**Finding the biaxial strain in the (100) plane that gives Sr2TiSnO6 (I4/m) the wanted band gap**

For Sr2TiSnO6 (I4/m), I'm looking for the biaxial strain in the (100) plane that gives a band gap of 5.45 eV ± 0.01 eV, using GLLB-SC in GPAW. Before these calculations, the structures had been relaxed with PBEsol. The settings we could run are -1.5, -1, -0.5 and 0 %. Nothing in between was computed.

Starting at 0 % gives 5.34 eV. First run: an extreme setting, and the value is too low. There is nothing further out in that direction, so the search moves the other way. -1 % gives 5.45 eV. That meets the target of 5.45 eV within the tolerance. The search is finished.